The mean nearest-neighbour distance of Zn6CdTe4Se3 (R3m) is calculated at several values of biaxial strain in the (0001) plane with r2SCAN in VASP, until it reaches 2.564 Å to within 0.001 Å. Runs can be carried out at 0, +1, +2 and +3 %, and nowhere in between.

The first run, at 0 %, gives 2.552 Å.

At this stage the result is too low. It is known that stretching a crystal usually moves its atoms apart, so the search moved to +2 %, which gave 2.564 Å. The result is within the tolerance, and no further runs are needed.